### Target band gap of BaO (NiAs type) and the biaxial strain in the (10-10) plane that yields it

The aim is to find the biaxial strain in the (10-10) plane that brings the band gap of BaO (NiAs type) to 2.32 eV, within 0.01 eV. We answer this with PBEsol in GPAW. The available settings are limited to -3, -2, -1 and 0 %.

We start at 0 % and obtain 2.34 eV. The result at the extreme setting exceeds the target, which leaves settings on a single side. Of these, -1 % is the next to run, and it returns 2.32 eV. This lies within the tolerance of the target, and the search ends here.